Runs with PET-OMAD-S in UPET determine the biaxial strain in the (10-10) plane at which Hf (hcp) has a volume per atom of 21.353 Å³, within 0.040 Å³. Runs are possible at -1.5, -0.75, 0, +0.75 and +1.5 % only.

Starting at 0 %, the calculation gives 21.717 Å³. The current value is too high. It is known that stretching a crystal usually gives it more volume. This points the search to -1.5 %, and the run there gives 21.330 Å³. The run at -1.5 % meets the target of 21.353 Å³ with 21.330 Å³, after two runs in all. Between the runs, interpolation gives about -1.411 % for exactly 21.353 Å³.